Which of 12 films that contain sulfur reaches an electron affinity of 3.613 eV within 0.100 eV? I address this with HSE06@PBE calculations in GPAW, one candidate after another. The geometries come from an earlier relaxation with r2SCAN, not from the method used for the properties. From earlier calculations, I have the following values of band gap for the candidates.

| candidate | crystal structure | film | band gap (eV) |
|---|---|---|---|
| Zn2BeSeS2(11-20) | P3m1 | 7.5 Å | 3.7 |
| Mg2SeS(100) | Pmmn | 9.4 Å | 2.1 |
| Cd6TeS5(100) | C2 | 18.9 Å | 1.9 |
| Mg3Se2S(10-10) | P-3m1 | 13.1 Å | 1.8 |
| AlGaS3(001) | C2/m | 20.3 Å | 2.6 |
| CsGaS2(001) | C2/c | 11.0 Å | 3.8 |
| Cd5SeS4(100) | Imm2 | 4.2 Å | 2.9 |
| Cd3Se2S(100) | I-4m2 | 4.3 Å | 2.7 |
| CsLuS2(11-20) | R-3m | 5.9 Å | 2.8 |
| KCSN(010) | Pbcm | 6.6 Å | 5.5 |
| YTlS2(11-20) | R-3m | 5.9 Å | 1.9 |
| Na4ZnCdS4(001) | I222 | 16.3 Å | 3.1 |

I guide the selection by a trend seen in earlier results for films that contain sulfur: a larger band gap mostly comes with a smaller electron affinity.

I start with AlGaS3(001), whose electron affinity comes out as 4.584 eV. Since the value is too high, the next candidate should have a larger band gap. I take Zn2BeSeS2(11-20) (3.7 eV), which yields 2.944 eV. A straight line through the last two results puts the target at a band gap of about 3.3 eV. Of the remaining candidates, Na4ZnCdS4(001) (3.1 eV) comes closest and gives 2.439 eV. Na4ZnCdS4(001) does not follow the rule of thumb, indicating that factors other than the band gap also count. With the result below the target, I move to Cd3Se2S(100), whose band gap of 2.7 eV is smaller. The calculation gives 3.588 eV. This crystal is the one sought, as its value is close enough to 3.613 eV to meet the tolerance.